**Tuning the lattice parameter b of KScHf2O6 (Amm2) by pressure**

The question here concerns KScHf2O6 (Amm2): for what pressure is its lattice parameter b equal to 5.633 Å, within 0.005 Å? I address it with r2SCAN, as implemented in VASP 6.6.1. The available data are limited to the settings 0, 2.5, 5 and 10 GPa.

A first calculation at 0 GPa yields 5.659 Å.

The value so far is too high. Since pressure usually shortens the lattice parameters, I move to 2.5 GPa, which gives 5.633 Å. The result falls within the tolerance, and two runs were enough to reach it.